### Hunting through crystals of the Cu3Au type that contain tin for a target elastic constant C11

Among 10 crystals of the Cu3Au type that contain tin, I looked for an elastic constant C11 of 122.7 GPa to within 7.0 GPa, calculating one candidate at a time with PBE in VASP.

Here is the mean nearest-neighbour distance of each candidate, as found in earlier calculations.

| candidate | mean nearest-neighbour distance (Å) |
|---|---|
| Fe3Sn | 2.6953 |
| AuSn3 | 3.2841 |
| Ti3Sn | 2.9460 |
| LaSn3 | 3.4082 |
| Mg3Sn | 3.1735 |
| Pt3Sn | 2.8707 |
| Ag3Sn | 3.0161 |
| Pd3Sn | 2.8561 |
| Ni3Sn | 2.6409 |
| La3Sn | 3.5674 |

For crystals of the Cu3Au type that contain tin, earlier results show a clear tendency: a larger mean nearest-neighbour distance mostly comes with a lower elastic constant C11. I let this guide the choice.

I started with Pt3Sn, which gives 266.1 GPa. The value is too high, so the next candidate has a larger mean nearest-neighbour distance: La3Sn, at 3.5674 Å, giving 66.0 GPa. A linear estimate points to a mean nearest-neighbour distance of roughly 3.3700 Å. Among the remaining crystals, LaSn3 is closest at 3.4082 Å, and its result is 80.6 GPa. The linear estimate from the last two results is a mean nearest-neighbour distance of about 2.9491 Å. Ti3Sn, with 2.9460 Å, is nearest among those left and gives 126.3 GPa. That value is what I was looking for, so the search ends with this crystal.